Matching a target mean nearest-neighbour distance within a set of crystals that contain tin

Goal: a mean nearest-neighbour distance of 2.145 Å, within 0.020 Å. Candidates: 12 crystals that contain tin. Method: rigid-ion Morse in LAMMPS 22 Jul 2025, one candidate per run. Each candidate has a known mean atomic mass, as follows:

| candidate | structure | mean atomic mass (u) |
|---|---|---|
| ZrGe2SnO8 | P-1 | 40 |
| SiSn3O8 | Pmm2 | 43 |
| Ba3ZrSn2O9 | P-3m1 | 59 |
| Mg2GeSnO6 | R3 | 34 |
| SrCaZrSnO6 | F-43m | 43 |
| SnSiO4 | Ima2 | 35 |
| Al2SiSnO7 | Cm | 28 |
| BaTi2SnO7 | Imma | 42 |
| Ba2SrSn3O9 | P4/mmm | 57 |
| Ba3Zr2SnO9 | Cmmm | 57 |
| BaCaSn2O6 | Imm2 | 51 |
| Mg2SnO4 | P-3m1 | 33 |

For crystals that contain tin, a higher mean atomic mass mostly means a larger mean nearest-neighbour distance. We use this to choose the next candidate.

1. First candidate: SiSn3O8. Result: 1.932 Å.
2. This is too low. So the next crystal should have a higher mean atomic mass. We take Ba2SrSn3O9, with mean atomic mass 57 u. It gives 2.217 Å.
3. A straight line through the last two results puts the target at a mean atomic mass of about 53 u. Of the remaining candidates, BaCaSn2O6 comes nearest (51 u). It gives 2.153 Å.

This crystal meets the target of 2.145 Å. The search ends after three runs.